A target density among crystals of space group P4/mmm that contain oxygen

There are 10 crystals of space group P4/mmm that contain oxygen to choose from. We look for one with a density of 5.522 g/cm³, within 0.100 g/cm³, calculating one candidate at a time with revPBE in SIESTA.

The table below lists the mean atomic masses of the candidates, which are already known.

```
candidate   mean atomic mass (u)
K2TaNbO6                    44.8
Hf2SnPbO6                   77.9
Zr2SnPbO6                   60.4
ZrHfPb2O6                   78.0
CrWO6                       41.5
Ba2HfTiO6                   59.7
ZrTi2Pb3O9                  63.5
Sr2ZrNbO6                   45.5
BaCaNb2O6                   45.9
Ti2SnPbO6                   51.8
```

For crystals of space group P4/mmm that contain oxygen, previous results link the two properties. A higher mean atomic mass usually comes with a higher density. This guides the choice.

We begin with ZrTi2Pb3O9, which gives 7.825 g/cm³. The value lies above the target. A lower mean atomic mass is called for, and K2TaNbO6, at 44.8 u, gives 5.604 g/cm³. This meets the target of 5.522 g/cm³ within the tolerance. The crystal sought has been found after two runs.